Among 12 crystals that contain silicon, we look for one with a band gap of 5.777 eV within 0.200 eV. PBE+D3(BJ) calculations in VASP 6.6.1 handle one candidate after the other. The calculations start from structures already relaxed with PBE.

Below, we list the mean atomic mass that is already known for each candidate.

| candidate | mean atomic mass (u) |
|---|---|
| SiGeO4 (P2_1) | 27.45 |
| Si3N4 (P6_3/m) | 20.04 |
| SnSiO4 (I4_1/amd) | 35.13 |
| SiGeO4 (P2_1/c) | 27.45 |
| SiO2 (Pna2_1) | 20.03 |
| SiO2 (C2) | 20.03 |
| SiGeO4 (Ima2) | 27.45 |
| SiGeO4 (P-42_1m) | 27.45 |
| SiGe3O8 (P2) | 31.16 |
| Zn4Si3GeN8 (P1) | 33.15 |
| Si2GeSn3 (Imm2) | 80.82 |
| CaSi2 (R-3m) | 32.08 |

Earlier results for crystals that contain silicon show that those with a higher mean atomic mass mostly have a smaller band gap. This guides the choice among the candidates.

We start with Si2GeSn3, whose band gap comes out as 0.000 eV.

Since the value is too low, we move to a lower mean atomic mass and calculate SiGe3O8 (31.16 u), which yields 2.115 eV.

That is too low, so the next candidate has a lower mean atomic mass: SiO2 (C2), at 20.03 u. It gives 5.649 eV.

This is the crystal the search looks for, so the search stops.